**Dependence of the density of Si3Ge2C5 (P3m1) on the biaxial strain in the (0001) plane**

Calculations with PBE, performed in ABINIT, are used to find the biaxial strain in the (0001) plane at which Si3Ge2C5 (P3m1) has a density of 4.46 g/cm³, allowing a deviation of 0.02 g/cm³. Calculations are available only at the settings -3, -1.5, 0, +1.5 and +3 %.

Starting at 0 %, the calculation produces 4.30 g/cm³.
The value so far is too low. Since stretching a crystal usually lowers its density, the next run used -3 %, which gave 4.54 g/cm³.
The last two results, joined by a straight line, point to about -2.0 %. Since the nearest available setting is -1.5 %, the next run is made there. It gives 4.42 g/cm³.
No setting satisfies the tolerance in this case. The results for -3 % and -1.5 %, which are neighbours among the available settings, bracket the target of 4.46 g/cm³ without either coming close enough. The best of them is -1.5 %, with 4.42 g/cm³. On a straight line between the two results, the target corresponds to about -2.0 %.